We ask at which strain along [11-20] under uniaxial stress the transverse strain of Li (hcp) reaches 0.43 %, within 0.08 %. We answer this with PBE calculations in VASP 6.6.1. Calculations are available only at -2, -1, +1 and +2 %.

The initial setting is +2 %. It yields -0.88 %.

The current result is too low. It is known that a crystal that is stretched in one direction usually shrinks across it. This points to -1 %, which yields 0.42 %. This is within the tolerance, so no further run is needed.